### Finding the pressure that gives PtSn2Se6 (P-3m1) a chosen mean nearest-neighbour distance

Calculations with PET-OMat-S+D3(BJ), run in UPET 0.3.1, can tell us at which pressure the mean nearest-neighbour distance of PtSn2Se6 (P-3m1) comes to 2.651 Å, within a tolerance of 0.002 Å. Only the following settings can be computed: 0, 1.5, 3, 4.5 and 6 GPa.

A first calculation at 1.5 GPa yields 2.658 Å.

It is known that pressure usually brings the atoms closer together. Because the result obtained so far is too high, the next run uses 4.5 GPa, and it yields 2.642 Å.

Following a straight line through the latest two runs leads to roughly 2.8 GPa. At 3 GPa, the closest setting, the value is 2.650 Å.

That result lies within the tolerance, and the search ends here, after three runs.